### Among crystals of space group R-3m that contain tungsten: a crystal with a specified formation energy

Calculations with PBE in VASP 6.6.1 are run on one candidate at a time to find which of 10 crystals of space group R-3m that contain tungsten has a formation energy of 0.136 eV/atom, within 0.020 eV/atom. The table gives the known mean atomic mass for every candidate.

```
candidate  mean atomic mass (u)
CrW4                      157.5
Nb4Co7W2                   88.6
TaWC2                      97.2
TaWB2                      96.6
FeW3                      151.8
Cr7W6                     112.8
ReW3                      184.4
TiWC2                      63.9
HfWC2                      96.6
ZrWC2                      74.8
```

For crystals of space group R-3m that contain tungsten, earlier data link a higher mean atomic mass to a higher formation energy in most cases, and this steers the selection.

Starting with Nb4Co7W2, the calculated formation energy is -0.143 eV/atom. Below target. Next is Cr7W6, whose mean atomic mass is higher, at 112.8 u. It returns 0.062 eV/atom. That is too low. The next candidate has a higher mean atomic mass: FeW3 (151.8 u), which gives 0.135 eV/atom. At 0.135 eV/atom, FeW3 reaches the target of 0.136 eV/atom after three runs.